# Searching crystals of space group P-31m for a target elastic constant C12

This section searches 11 crystals of space group P-31m for an elastic constant C12 of 93.1 GPa within 5.0 GPa. Each candidate is calculated in turn with MACE-MPA-0 in MACE. Previous calculations already determine the volume per atom for every candidate, which the table summarises.

```
candidate  volume per atom (Å³)
Ta2N                     13.563
V6PN2                    11.783
MnP2O6                    9.609
W2N                      12.544
SnSb2O6                  14.861
Co7Ni2                   10.935
AuPdSn2                  22.215
Ni2Rh7                   13.627
LiScPb2O6                13.085
PbSb2O6                  15.287
Cr2N                      9.347
```

The choice follows a trend from earlier results for crystals of space group P-31m: where the volume per atom is larger, the elastic constant C12 is mostly lower.

1. The search starts at LiScPb2O6, whose elastic constant C12 is 105.0 GPa.
2. To bring the result down, we take a crystal with a larger volume per atom, namely Ni2Rh7 at 13.627 Å³. Its result is 181.5 GPa.
3. The result for Ni2Rh7 goes against the rule of thumb and away from the target, showing that the volume per atom does not settle the question alone. To bring the result down, we take a crystal with a larger volume per atom, namely AuPdSn2 at 22.215 Å³. Its result is 79.3 GPa.
4. The value falls short of the target, so we move to PbSb2O6, whose volume per atom of 15.287 Å³ is smaller. It gives 90.3 GPa.

The value lies within the tolerance, so this is the crystal in question and no further candidates need checking.